The search covers 12 crystals that contain potassium and looks for a formation energy of 0.469 eV/atom ± 0.100 eV/atom. Each candidate gets its own PBE calculation in VASP.

The table lists the mean nearest-neighbour distance of every candidate, taken from earlier calculations.

| candidate | mean nearest-neighbour distance (Å) |
|---|---|
| K2NiAgF6 (Fm-3m) | 2.1869 |
| K2CdSe2O6 (R-3m) | 1.9941 |
| K2MgGeO4 (F-43m) | 2.2067 |
| KNaNbVO6 (Pmmm) | 2.0843 |
| KYTaAlO6 (P4mm) | 2.0720 |
| KBiO3 (cubic perovskite) | 2.3169 |
| KSbP2 (Fd-3m) | 3.0591 |
| K8SeO3 (Pm-3m) | 2.9298 |
| K2AuP (Cmcm) | 2.8655 |
| KIn2AsC (P4mm) | 2.5520 |
| K4SeS4 (P-43m) | 2.7682 |
| KNaTe2H2 (Pm) | 2.1594 |

The choice follows a trend seen in earlier results for crystals that contain potassium. Those with a larger mean nearest-neighbour distance mostly have a higher formation energy. The first calculation treats KNaTe2H2 and yields −0.422 eV/atom. Since the value is too low, we choose KIn2AsC, whose mean nearest-neighbour distance is larger at 2.5520 Å. Its result is 0.428 eV/atom. This crystal meets the target of 0.469 eV/atom. The search ends after two runs.